Tuning the strain normal to the plane of Al2AsN (Cm) through the biaxial strain in the (010) plane

The aim of this part of the work was to locate the biaxial strain in the (010) plane for which the strain normal to the plane of Al2AsN (Cm) equals -0.591 % within a tolerance of 0.060 %. The calculations were carried out with r2SCAN in VASP. Since runs are possible only at -1, -0.5, +0.5 and +1 %, the answer is restricted to these values.

Starting at +0.5 %, we obtain -0.311 %.

It is known that a crystal that is stretched in a plane usually gets thinner across it. As the current result was too high, this pointed to +1 % as the next setting, and the run there gave -0.619 %. The result is thus within the tolerance, and the search concluded after two runs in total.